**Step by step: choosing the strain along [001] under uniaxial stress for a wanted uniaxial stress in Na2Bi2SeS3 (Imm2)**

Suppose we need the uniaxial stress of Na2Bi2SeS3 (Imm2) to be 0.78 GPa, to within 0.10 GPa. At which strain along [001] under uniaxial stress does that happen? Calculations with PET-OMat-S+D3(BJ) in UPET 0.3.1 can tell us. Before you choose, check which settings are available. The calculations exist only for -1.6, -0.8, +0.8 and +1.6 %.

Our first try is at -0.8 %, and it gives -0.73 GPa. So far the value is too low. Since more stretching needs more tensile stress, the next setting should lie on the side this points to, so we try +1.6 %. It gives 1.08 GPa. Between -0.8 % and +1.6 % the result crosses the target. A run at +0.8 %, inside that range, gives 0.58 GPa. Neighbouring settings +0.8 % and +1.6 % bracket the target of 0.78 GPa, yet neither comes within the tolerance, so no setting works here. Of the two, +0.8 % comes closest, giving 0.58 GPa. Drawing a straight line between the two results, we would reach the target at about +1.12 %.